### What biaxial strain in the (0001) plane gives SrAu2 (P6/mmm) the wanted maximum zone-centre phonon frequency without LO shift

Aim of these runs: find the biaxial strain in the (0001) plane at which the maximum zone-centre phonon frequency without LO shift of SrAu2 (P6/mmm) comes to 119 cm⁻¹ within 1 cm⁻¹. Method: PBE, program: VASP. I can only run the calculations at -1.5, -1, -0.5 and 0 %.

Starting point: -1.5 %, giving 127 cm⁻¹.

Result of the first run too high, and that run used the extreme setting at its end of the range. So I can only move one way. -1 % gives 123 cm⁻¹.

Drawing a straight line through the last two results, I expect the target near -0.50 %. I run the closest setting, -0.5 %, and get 119 cm⁻¹.

The result matches the target of 119 cm⁻¹ closely enough, so I end the search.